This section seeks the biaxial strain in the (0001) plane at which Si3N4 (P31c) attains a band gap of 5.03 eV, to within 0.03 eV, using PBE as implemented in VASP. Calculations are available only at -3, -2, -1 and 0 %, so the answer can be given only in terms of these settings.

A first calculation at 0 % gives a value of 4.66 eV. The opening run used a setting at the limit of the range, and its value turned out to be too low. This left only one side of the range open, so the search moved on to -1 %, where the value was 4.84 eV. From a straight line through the last two results, the target should be reached at about -2.1 %, and the run at the nearest available setting, -2 %, yields 5.01 eV. With this value inside the tolerance, the search is complete, having taken three runs in total.